Out of 15 sheets that contain niobium, which has a work function of 5.80 eV, within 0.06 eV? I computed candidates one after another with LDA in GPAW.

The mean nearest-neighbour distance of every candidate is already known from previous calculations:

| candidate | form | mean nearest-neighbour distance (Å) |
|---|---|---|
| NbW2S6 | single layer | 2.387 |
| Nb2CS2 | 2 layers | 2.306 |
| HfNbS4 | single layer | 2.461 |
| NbWTe4 | single layer | 2.704 |
| NbVS4 | single layer | 2.351 |
| NbWS4 | single layer | 2.394 |
| NbWMoS6 | single layer | 2.384 |
| NbMoS4 | single layer | 2.394 |
| Nb3Cl8 | single layer | 2.433 |
| NbWTe2S2 | single layer | 2.498 |
| Nb3Br8 | single layer | 2.582 |
| Nb4TeSe4S3 | single layer | 2.506 |
| NbVTe4 | single layer | 2.684 |
| TaNbBi2Se8 | single layer | 2.603 |
| NbVSe4 | single layer | 2.482 |

For sheets that contain niobium, previous calculations show mean nearest-neighbour distance and work function mostly moving in opposite directions: a larger mean nearest-neighbour distance, a smaller work function. The choice follows from that. The first candidate is Nb3Cl8, with a work function of 4.71 eV. Too low. A smaller mean nearest-neighbour distance should help, so the next candidate is Nb2CS2, with a mean nearest-neighbour distance of 2.306 Å. It gives 5.83 eV. 5.83 eV for Nb2CS2 is close enough to 5.80 eV. That took two runs.